Minimum direct gap of InAlN2 (P3m1) tuned by strain along [0001] under uniaxial stress

The question was at which strain along [0001] under uniaxial stress the minimum direct gap of InAlN2 (P3m1) came to 0.817 eV, within 0.010 eV. This was answered by PBE+D3 calculations in CP2K. Geometry: relaxed with PBE prior to the calculations recorded here. The runs were limited to 0, +1, +2 and +3 %. No other settings were possible.

A first calculation at 0 % gave 0.894 eV. The first run had used a setting at one end of the range, and its result was too high. Only settings on one side were left, so +2 % came next. It gave 0.724 eV.

A straight line through the last two runs reached the target at about +0.9 %. The nearest available setting was +1 %, which gave 0.812 eV. The result lay within the tolerance, so the search stopped there.